Target for this search: an elastic constant C12 of 143.69 GPa, within 4.00 GPa, among 12 crystals that contain boron. Candidates are calculated in turn with PET-OMat-S in UPET 0.3.1.

From earlier calculations, formation energy is already known for each candidate:

<table>
<tr><th>candidate</th><th>structure</th><th>formation energy (eV/atom)</th></tr>
<tr><td>Ga2BP3</td><td>I-4m2</td><td>-0.23</td></tr>
<tr><td>GaBSbP3</td><td>P3m1</td><td>0.09</td></tr>
<tr><td>B2AsN</td><td>P3m1</td><td>0.16</td></tr>
<tr><td>AlBP2</td><td>R3m</td><td>-0.23</td></tr>
<tr><td>Mg2WB6</td><td>P6/mmm</td><td>-0.18</td></tr>
<tr><td>Ga3BSbP3</td><td>P3m1</td><td>-0.02</td></tr>
<tr><td>Al3GaB2P6</td><td>P31m</td><td>-0.35</td></tr>
<tr><td>BN</td><td>wurtzite</td><td>-1.24</td></tr>
<tr><td>In2BSb2As</td><td>I-4m2</td><td>0.18</td></tr>
<tr><td>HfTiB2</td><td>P4/mmm</td><td>-0.34</td></tr>
<tr><td>In4BSb5</td><td>R3m</td><td>0.16</td></tr>
<tr><td>AlBAs2</td><td>P3m1</td><td>0.00</td></tr>
</table>

For crystals that contain boron, earlier results indicate that elastic constant C12 mostly falls where formation energy is higher. The search uses this to pick candidates. Starting with AlBP2, the calculation gives 44.13 GPa. The value lies below the target. A candidate with a lower formation energy is needed. Al3GaB2P6, at -0.35 eV/atom, gives 53.85 GPa. Too low. Next is BN, whose formation energy of -1.24 eV/atom is lower, with a result of 143.58 GPa. That matches 143.69 GPa closely enough, so the search stops after three runs.